Among 12 crystals of space group P3m1, I am looking for one with a density of 3.8 g/cm³, within 0.2 g/cm³. I calculate the density one candidate at a time with PET-OMat-S in UPET.

The mean atomic mass of each candidate is already known and is listed below.

| candidate | mean atomic mass (u) |
|---|---|
| LaInS3 | 69.98 |
| Zn3Se2S | 64.36 |
| Hf3Al2W3C4 | 99.08 |
| NiCuSnBi | 112.48 |
| AlGaInP3 | 50.74 |
| TiCo6Si3Pb3 | 85.18 |
| Zn2Pb2TeS3 | 96.12 |
| ZrHf2SiC2 | 83.39 |
| TiGe3C4 | 39.23 |
| Al3PN2 | 23.32 |
| Y2AlInN4 | 46.96 |
| AlNiCu | 49.74 |

To choose the next candidate, I relied on earlier results for crystals of space group P3m1: in these, a higher mean atomic mass mostly comes with a higher density.

1. First I calculated NiCuSnBi, and the density is 9.6 g/cm³.
2. Above target, so the next candidate is Zn3Se2S, with a lower mean atomic mass of 64.36 u. It gives 4.8 g/cm³.
3. From a linear estimate over the last two runs, the mean atomic mass should be about 54.33 u. The closest remaining candidate is AlGaInP3 at 50.74 u, which gives 3.7 g/cm³.

With this result, I have found the crystal I was looking for, after three runs.